Calculations with PBEsol in the unnamed code, made for one candidate at a time, are used to identify which of 10 crystals of space group I-42m that contain sulfur has a maximum zone-centre phonon frequency without LO shift of 510.1 cm⁻¹, within 7.0 cm⁻¹.

Earlier calculations give the mean nearest-neighbour distance of each candidate, as listed below.

```
candidate  mean nearest-neighbour distance (Å)
Be2InCuS4                               2.1901
Cu2HgGeS4                               2.3009
MgAg2SnS4                               2.4488
Mg2AlAgS4                               2.3385
MgCu2SnS4                               2.3220
ScGaCu2S4                               2.3017
Mg2InAgS4                               2.4584
ZnCd3S4                                 2.4014
Mg2InCuS4                               2.3565
BeCd3S4                                 2.2687
```

For crystals of space group I-42m that contain sulfur, earlier results indicate that the maximum zone-centre phonon frequency without LO shift is mostly lower where the mean nearest-neighbour distance is larger. This trend guides the choice. The first candidate is MgAg2SnS4, with a calculated maximum zone-centre phonon frequency without LO shift of 335.4 cm⁻¹. This is too low, so a crystal with a smaller mean nearest-neighbour distance comes next: BeCd3S4, whose mean nearest-neighbour distance is 2.2687 Å. It gives 505.3 cm⁻¹. That crystal meets the target of 510.1 cm⁻¹, and the search stops here.